Among 17 crystals of space group I-42d, a crystal with an elastic constant C12 of 38.21 GPa, within 2.00 GPa, was sought. Candidates were calculated one after another using PET-OMAD-S in UPET. Earlier calculations had already given mean nearest-neighbour distance for every candidate. These values are listed below.

| candidate | mean nearest-neighbour distance (Å) |
|---|---|
| ZnSiSb2 | 2.5953 |
| Y2CdS4 | 2.6039 |
| LiInS2 | 2.4288 |
| LiInTe2 | 2.7433 |
| CdSnP2 | 2.5273 |
| ZnGeP2 | 2.3361 |
| TlCuSe2 | 2.4634 |
| GaCuSe2 | 2.3945 |
| ZnSnSb2 | 2.6722 |
| CuSbN2 | 2.0406 |
| KGaS2 | 2.4890 |
| Ga2AsP | 2.3812 |
| CdSiAs2 | 2.4336 |
| NaGaS2 | 2.4012 |
| LiGaTe2 | 2.6494 |
| ZnSnAs2 | 2.4944 |
| LiTlSe2 | 2.5581 |

The choice was guided by earlier results for crystals of space group I-42d: in most of them, a larger mean nearest-neighbour distance came with a lower elastic constant C12.

1. For the first candidate, LiGaTe2, the calculated elastic constant C12 was 19.08 GPa.
2. Since the last result fell short of the target, ZnSnAs2 was tried next, as its mean nearest-neighbour distance of 2.4944 Å was smaller. It gave 45.30 GPa.
3. The last two results, joined by a straight line, suggested a mean nearest-neighbour distance of about 2.5363 Å. The next run was therefore for CdSnP2, at 2.5273 Å, and gave 46.96 GPa.
4. The result for CdSnP2 moved away from the target, against the rule of thumb, so mean nearest-neighbour distance was not all that counted. The search continued. Since the last result exceeded the target, ZnSiSb2 was tried next, as its mean nearest-neighbour distance of 2.5953 Å was larger. It gave 37.83 GPa.

With a result within the tolerance around the target of 38.21 GPa, this crystal was taken as the match after four runs.